Calculations with PBEsol, run in GPAW, are used here to find which of 9 crystals that contain calcium has a formation energy of −2.34 eV/atom, within a tolerance of 0.08 eV/atom, testing one candidate at a time. The mean atomic mass needs no new calculation, since it is known for every candidate. Here it is.

```json
[
  {"candidate": "CaMgS2", "structure": "Fd-3m", "mean atomic mass (u)": 32},
  {"candidate": "CaMn2Te3", "structure": "P-3m1", "mean atomic mass (u)": 89},
  {"candidate": "CaMgZn2Sn2Se8", "structure": "C2", "mean atomic mass (u)": 76},
  {"candidate": "CaGe2", "structure": "P6/mmm", "mean atomic mass (u)": 62},
  {"candidate": "Ca3Zn4As4", "structure": "Immm", "mean atomic mass (u)": 62},
  {"candidate": "Ca2ZrTiO6", "structure": "Amm2", "mean atomic mass (u)": 32},
  {"candidate": "CaInAs", "structure": "P6_3/mmc", "mean atomic mass (u)": 77},
  {"candidate": "Ca2CoCl2O2", "structure": "I4/mmm", "mean atomic mass (u)": 35},
  {"candidate": "Ca2TiPbO6", "structure": "P4/mmm", "mean atomic mass (u)": 43}
]
```

Among crystals that contain calcium, a higher mean atomic mass has mostly gone together with a higher formation energy in earlier results, and the search makes use of this. First in line is Ca2ZrTiO6, with a result of −3.21 eV/atom. Too low, so we move to a higher mean atomic mass. The choice is CaGe2, whose mean atomic mass is 62 u, and its result is −0.42 eV/atom. Joining the last two results with a straight line points to a mean atomic mass near 41 u. The closest remaining candidate is Ca2TiPbO6, at 43 u, which yields −2.31 eV/atom. This result is within the tolerance, and so this crystal is the answer to the search.